For TaNb2Se6 (C2/m), the density of states near the Fermi level should reach 0.411 states/eV per atom, within 0.003 states/eV per atom. The biaxial strain in the (001) plane needed is found with PBEsol in CP2K 2026.2. Relaxation of the structures was done separately, with PBE+D3(BJ). The choice is limited to -3, -1.5, 0, +1.5 and +3 %, since runs are possible only there.

The first run, at 0 %, gives 0.435 states/eV per atom. The result lies above the target, and one run cannot tell which way to move. Trying -1.5 % gives 0.410 states/eV per atom. That is close enough to 0.411 states/eV per atom. The search needed two runs in all.